Problem: which of 12 crystals of space group Cmmm has a Debye temperature of 262 K, within 20 K? The Debye temperature is calculated with SevenNet-l3i5 in SevenNet, one candidate at a time.

For each candidate, the mean atomic mass is already available:

| candidate | mean atomic mass (u) |
|---|---|
| W2MoO9 | 50.6 |
| Al2CuIr | 77.4 |
| HfSiO4 | 45.1 |
| ZrSiO4 | 30.6 |
| Ta3Nb | 158.9 |
| Pb4TeSe3 | 149.2 |
| NbMo3 | 95.2 |
| HfGeO4 | 52.5 |
| Zn2SeO | 56.4 |
| TaInS2O2 | 65.3 |
| Mg3ZnO4 | 25.3 |
| TiSiO4 | 23.3 |

For crystals of space group Cmmm, earlier results indicate that the Debye temperature is mostly lower where the mean atomic mass is higher. The choice of candidates follows this trend.

The first candidate is Mg3ZnO4. Its Debye temperature comes out at 683 K. Too high, so a higher mean atomic mass is chosen: NbMo3, at 95.2 u. Result: 266 K. The tolerance is met, and the search ends with this crystal.